We search for the biaxial strain in the (001) plane at which the Fermi velocity of W (bcc) equals 8.258 ×10⁵ m/s within 0.020 ×10⁵ m/s, using PBEsol in GPAW 26.7.0. Runs can only be done at -2, -1, 0, +1 and +2 %. Nothing in between is available.

Starting at 0 %, the calculation returns 8.167 ×10⁵ m/s. With the value too low and no trend from one run, the next calculation at −1 % gives 8.247 ×10⁵ m/s. This meets the tolerance, which ends the search after two runs.